We want the density of LaYGa2O6 (P4/mmm) to be 6.75 g/cm³, within 0.01 g/cm³, and vary the pressure to get there. The calculations use PBE in VASP. The available settings are 0, 2, 4 and 6 GPa. Runs at other values are not possible.

Starting at 0 GPa, the value comes out as 6.61 g/cm³. Current value: too low. Because pressure raises the density, the search moves toward 2 GPa. Result: 6.68 g/cm³. A linear estimate through the two latest runs points to about 4.0 GPa. Taking the nearest setting, 4 GPa, we obtain 6.75 g/cm³. With this, the target 6.75 g/cm³ is met within the tolerance. The search is complete.